This memo reports a search for the share of Si replaced by Ge at which Si (P6_3/mmc) has a volume per atom of 22.5 Å³, to within 0.2 Å³. All runs use PBE in GPAW. Runs are available only at 0, 25, 50, 75 and 100 %.

The first run, at 100 %, gives 24.0 Å³. The first run used the setting at one end of the range, and its value came out too high. Only settings on one side remain, so 75 % is next. It gives 23.0 Å³. Since the last step moved toward the target without reaching it, the next run is at 25 %. Result: 21.3 Å³. A straight line through the last two runs reaches the target at about 60 %. The nearest available setting is 50 %, which gives 22.1 Å³. Since the results for 50 % and 75 % enclose the target of 22.5 Å³ and both lie outside the tolerance, no available setting works. Of the two, 50 % is closer, giving 22.1 Å³. A straight line between them meets the target near 61 %.